Finding the thickness of a film with (001) faces that gives CoNi2Si6 (Immm) its target surface energy

At which thickness of a film with (001) faces does the surface energy of CoNi2Si6 (Immm) hit 1.574 J/m², within 0.006 J/m²? We find out by running PBEsol calculations in Quantum ESPRESSO. We can run the calculations at 5.7, 11.3, 17 and 22.6 Å and at no other settings.

The first run, at 17 Å, gives 1.562 J/m². Too low so far. One run is not enough to know which way to go, so a second one at 22.6 Å follows, giving 1.557 J/m². Wrong direction. We turn around and run 11.3 Å, which gives 1.577 J/m². Good enough: it is inside the tolerance band around 1.574 J/m², so no further runs are needed.

For reference, here are all the runs described above, in the order they were made:

<table>
<tr><th>thickness (Å)</th><th>surface energy (J/m²)</th></tr>
<tr><td>17</td><td>1.562</td></tr>
<tr><td>22.6</td><td>1.557</td></tr>
<tr><td>11.3</td><td>1.577</td></tr>
</table>